Determination of the strain along [1-100] under uniaxial stress at which CrFeO3 (R3c) attains a specified volume per atom

This entry determines, by calculations with MACE-MPA-0 in MACE, the strain along [1-100] under uniaxial stress that brings the volume per atom of CrFeO3 (R3c) to 10.521 Å³ within 0.004 Å³. Calculations are available at the following settings only: -0.75, 0, +0.75 and +1.5 %.

At +0.75 %, the starting point, the result is 10.492 Å³. It is known that stretching a crystal usually gives it more volume. With the current value too low, the appropriate next setting is therefore +1.5 %, giving 10.520 Å³. That result lies within the tolerance, and the search is complete.